We search 9 crystals that contain carbon for an effective electron mass of 0.665 mₑ, allowing a tolerance of 0.030 mₑ. Each candidate is treated individually with GPAW at the GLLB-SC level. Structural relaxation preceded the present calculations and was carried out with PBE. The following table gives the minimum direct gap of the candidates, taken from previous calculations.

| candidate | structure | minimum direct gap (eV) |
|---|---|---|
| SnC | wurtzite | 1.19 |
| MgCdC2O6 | R-3 | 6.88 |
| ZrSi5C6 | P3m1 | 1.56 |
| SiC | zinc blende | 5.60 |
| MgCO3 | R-3c | 8.91 |
| SiGePb2C4 | P3m1 | 0.46 |
| Al4C3 | R-3m | 3.34 |
| KCdCO3F | P-6m2 | 4.19 |
| Na2CO3 | C2/m | 8.12 |

Within crystals that contain carbon, a larger minimum direct gap has mostly been found together with a larger effective electron mass in previous results, and this observation informs which candidate is examined next.

The first candidate is SiC, with a calculated effective electron mass of 0.305 mₑ.

The result being too low, the search proceeds to Na2CO3, whose minimum direct gap of 8.12 eV is larger. It returns 0.674 mₑ.

Its result meets the target of 0.665 mₑ, so this is the crystal that was looked for.